The objective is to find, among 11 crystals of space group P4/mmm that contain platinum, a crystal whose longitudinal speed of sound is 4.18 km/s within 0.07 km/s. Each candidate is calculated separately with PET-OMat-S in UPET.

The candidates and their mean nearest-neighbour distance, as obtained in earlier calculations, are listed in the table below.

```json
[
  {"candidate": "Al6CoAg4Pt", "mean nearest-neighbour distance (Å)": 2.70},
  {"candidate": "PtGeTeSe", "mean nearest-neighbour distance (Å)": 2.78},
  {"candidate": "Mn2Co5Pt", "mean nearest-neighbour distance (Å)": 2.47},
  {"candidate": "InPt5Pb", "mean nearest-neighbour distance (Å)": 2.84},
  {"candidate": "Mn2Ni9Pt", "mean nearest-neighbour distance (Å)": 2.52},
  {"candidate": "Al6NiPtRh4", "mean nearest-neighbour distance (Å)": 2.59},
  {"candidate": "Mn5Ni2Pt3", "mean nearest-neighbour distance (Å)": 2.62},
  {"candidate": "Al6PtRh4Ir", "mean nearest-neighbour distance (Å)": 2.60},
  {"candidate": "Mn6FePtN2", "mean nearest-neighbour distance (Å)": 2.08},
  {"candidate": "Fe3Co2Pt", "mean nearest-neighbour distance (Å)": 2.49},
  {"candidate": "Mn9Ni2Pt", "mean nearest-neighbour distance (Å)": 2.51}
]
```

Among crystals of space group P4/mmm that contain platinum, a larger mean nearest-neighbour distance has in earlier results mostly gone with a lower longitudinal speed of sound. The choice of candidates is guided accordingly.

The first candidate is Mn2Co5Pt, whose longitudinal speed of sound comes out as 5.37 km/s.

The result lies above the target, so PtGeTeSe is taken next because of its larger mean nearest-neighbour distance of 2.78 Å. It gives 3.74 km/s.

The linear estimate based on the last two results corresponds to a mean nearest-neighbour distance of approximately 2.70 Å. The next candidate is therefore Al6CoAg4Pt, with 2.70 Å, which gives 4.16 km/s.

The crystal sought has thus been found after three runs.